**Crystals with the cubic perovskite structure screened for a given volume per atom**

The aim was to find which of 10 crystals with the cubic perovskite structure had a volume per atom of 14.1 Å³, within 0.8 Å³. The volume per atom was calculated for one candidate at a time with PBE in VASP. The table below lists the known mean atomic mass of each candidate.

```
candidate	mean atomic mass (u)
CoCuBr3	72.44
CsBH3	29.35
CuGeF3	38.63
GeSnTe3	114.83
PdPtS3	79.54
LiGeBr3	63.86
TlRuS3	80.33
LaHfSb3	136.54
CrGaPd3	88.20
PbBiH3	83.84
```

Among crystals with the cubic perovskite structure, earlier results had shown that the volume per atom was mostly larger where the mean atomic mass was higher. The candidates were picked with this in mind.

1. TlRuS3 came first and gave a volume per atom of 21.0 Å³.
2. The value was above the target. A lower mean atomic mass was needed, and LiGeBr3, at 63.86 u, gave 33.5 Å³.
3. Against the rule of thumb, LiGeBr3 took the result further from the target. The mean atomic mass was clearly not the only factor, and the search continued. Being too high, the result pointed to a lower mean atomic mass. CsBH3 (29.35 u) was calculated next and gave 10.8 Å³.
4. Drawing a straight line through the last two results gave a mean atomic mass of about 34.37 u. CuGeF3, at 38.63 u, was closest among those left and gave 13.6 Å³.

This one fell within the tolerance and was taken as the result of the search for 14.1 Å³.